## A target formation energy among crystals of space group Amm2

Among 10 crystals of space group Amm2, the aim is to find one whose formation energy equals -3.41 eV/atom to within 0.10 eV/atom. Candidates are calculated one after another with MACE-MPA-0 in MACE 0.3.16.

Earlier calculations provide the mean nearest-neighbour distance for all candidates. These values are collected below.

```json
[
  {"candidate": "ZrHf2SiO8", "mean nearest-neighbour distance (Å)": 1.9175},
  {"candidate": "Cu5PS4Cl2", "mean nearest-neighbour distance (Å)": 2.2248},
  {"candidate": "Sr3ZrHfTiO9", "mean nearest-neighbour distance (Å)": 2.1447},
  {"candidate": "KLaZr2O6", "mean nearest-neighbour distance (Å)": 2.1996},
  {"candidate": "AlGaIn2Sb3As", "mean nearest-neighbour distance (Å)": 2.6561},
  {"candidate": "Ca2TiSnO6", "mean nearest-neighbour distance (Å)": 2.0118},
  {"candidate": "MnFeNi2PdPt3", "mean nearest-neighbour distance (Å)": 2.6753},
  {"candidate": "Ba2LaTaO6", "mean nearest-neighbour distance (Å)": 2.1632},
  {"candidate": "Al4P3N", "mean nearest-neighbour distance (Å)": 2.1570},
  {"candidate": "In5Au3Sn3Sb", "mean nearest-neighbour distance (Å)": 2.9052}
]
```

The choice of candidates is guided by earlier results for crystals of space group Amm2, in which a larger mean nearest-neighbour distance mostly coincides with a higher formation energy.

1. The search starts with KLaZr2O6, whose formation energy comes out as -3.30 eV/atom.
2. This result is too high, so the next candidate has a smaller mean nearest-neighbour distance: Ba2LaTaO6, with 2.1632 Å. It gives -3.12 eV/atom.
3. Against the rule of thumb, the result for Ba2LaTaO6 lies further from the target. The mean nearest-neighbour distance alone does not determine the outcome, so the search proceeds. Because the result is too high, Sr3ZrHfTiO9 is calculated next. Its mean nearest-neighbour distance of 2.1447 Å is smaller, and it yields -3.38 eV/atom.

This is the crystal that was looked for, and the search ends.